**Search over biaxial strain in the (001) plane for the effective hole mass of La2Si2O7 (P2_1/m)**

Search over biaxial strain in the (001) plane for La2Si2O7 (P2_1/m). Target effective hole mass: 1.914 mₑ ± 0.005 mₑ. Method PBEsol, program unnamed. We can compute at 0, +0.5, +1 and +1.5 %, and at no setting in between.

The first calculation, at 0 %, returns 1.849 mₑ. Starting at an end of the range gave a value that was too low. That leaves settings on one side only. The next run uses +1 % and gives 1.923 mₑ. The target lies between the results at 0 % and +1 %. Next run at +0.5 %: 1.900 mₑ. Between +0.5 % and +1 % there is no further setting, and neither hits 1.914 mₑ within tolerance. Best result: +1 %, at 1.923 mₑ. Interpolating linearly between the two gives about +0.80 % for the target.

The table gives all runs described here, in chronological order.

```
strain (%),hole mass (mₑ)
0,1.849
1,1.923
0.5,1.900
```